Here is a search problem. Which of these 12 arsenic-doped crystals has a substitution energy of 0.531 eV to within 0.040 eV? We answer it with MACE at the MACE-MPA-0+D3(BJ) level, one candidate after another.

From earlier calculations we already know the change in volume per atom of every candidate:

```
candidate,crystal structure,defect,change in volume (%)
WMoS4,P-6m2,"As-doped, cell of 24 atoms",0.806
Al8Se7S,P3m1,"As-doped, cell of 64 atoms",0.516
InTe,P6_3/mmc,"As-doped, cell of 32 atoms",-0.633
Hg2TeS,P-4m2,"As-doped, −0.5% biaxial strain in the (001) plane, cell of 32 atoms",0.464
Mo4Se7S,P3m1,"As-doped, cell of 36 atoms",-0.402
BiSb3Te5S,R3m,"As-doped, cell of 40 atoms",-0.907
Bi3SbTe5Se,R3m,"As-doped, cell of 40 atoms",-0.711
Na2PdC2,P-3m1,"As-doped, cell of 30 atoms",3.737
Sb2S3,R-3m,"As-doped, −0.5% biaxial strain in the (0001) plane, cell of 35 atoms",-0.063
W2Te2SeS,P3m1,"As-doped, cell of 24 atoms",0.746
Zr2SN2,P6_3/mmc,"As-doped, cell of 30 atoms",0.819
WMoSe3S,P3m1,"As-doped, cell of 24 atoms",-1.306
```

Earlier results for arsenic-doped crystals show that those with a larger change in volume per atom mostly have a higher substitution energy. We use this to guide the choice. Starting with As-doped WMoS4, we get 1.706 eV. Too high a result points to a smaller change in volume per atom, and As-doped BiSb3Te5S, at -0.907 %, is calculated next, yielding 0.525 eV. So this crystal is the one we were looking for.